## The minimum direct gap of RbAuSe (Cmcm) as a function of biaxial strain in the (100) plane

The question is this. At which biaxial strain in the (100) plane does the minimum direct gap of RbAuSe (Cmcm) reach 1.970 eV, within 0.004 eV? We answer it with calculations using PW91 in SIESTA 5.4.2. Only a fixed set of settings can be run: 0, +0.8, +1.6 and +2.4 %.

The first run, at 0 %, gives 1.997 eV.

The first setting tried was the outermost one available. The value it produced was too high. Only one direction is left open. The next run uses +0.8 % and returns 1.968 eV. That is close enough to 1.970 eV, and we can stop here.